Finding the strain along [110] under uniaxial stress that gives BaTiO3 (cubic perovskite) a chosen volume per atom

For BaTiO3 (cubic perovskite), what strain along [110] under uniaxial stress gives a volume per atom of 12.739 Å³ within 0.020 Å³? Calculations with r2SCAN, done in VASP 6.6.1, will tell us. Keep in mind that the search is limited to the settings -3.6, -2.4, -1.2 and 0 %, because runs can only be carried out at these.

At 0 %, the starting point, the calculation yields 12.776 Å³. The result so far is too high. Since stretching a crystal usually gives it more volume, the next setting should lie on the side that corrects this, so we ran −1.2 %, which gave 12.692 Å³. We were not able to reach the target within the tolerance. It lies between the results for −1.2 % and 0 %, two neighbouring settings, and no setting exists between them. The best we can report is 0 %, with 12.776 Å³. A linear estimate places the target of 12.739 Å³ at about −0.5 %.